Using r2SCAN+rVV10 in VASP, we determined the biaxial strain in the (0001) plane required for the density of Ga3B3AsN5 (P3m1) to equal 5.239 g/cm³ within 0.010 g/cm³. Runs are available at -0.75, 0, +0.75 and +1.5 % and at no other settings.

The search started at -0.75 %, where the value obtained was 5.398 g/cm³.

The next setting, +0.75 %, was selected on physical grounds: the value so far was too high, and stretching a crystal usually lowers its density. This run gave 5.234 g/cm³. The result is within the tolerance, and no further runs were needed. In total the search took two runs.